At which pressure does the mean nearest-neighbour distance of AlS (P6_3/mmc) come to 2.328 Å, within 0.002 Å? This question is addressed by rVV10 calculations performed with Quantum ESPRESSO. Runs are available exclusively at 0, 1.5, 3 and 6 GPa, and no intermediate settings were examined.

A first run is performed at 0 GPa and gives 2.341 Å. The present value is too high. Because pressure usually brings the atoms closer together, the appropriate next setting is 3 GPa, and this yields 2.318 Å.

The last two runs, joined by a straight line, indicate a setting of about 1.7 GPa. The nearest available choice is 1.5 GPa, returning 2.329 Å. Agreement with 2.328 Å is thus achieved within the tolerance, concluding the search after three runs.